We want the share of Al replaced by Ga at which InAlN2 (R-3m) has a band gap of 1.7 eV, to within 0.1 eV. To find it we run PBE in the unnamed plane-wave code at several settings. Runs are possible only at 0, 33.3, 66.7 and 100 %.

Starting point: 33.3 %, which gives 1.1 eV. That is too low, and a single run does not tell us which way to go, so we make a second run at 66.7 %. It gives 0.7 eV. The last step went the wrong way, so we go to the other side, to 0 %. It gives 1.7 eV. The result lies within the tolerance, and we stop the search at this point.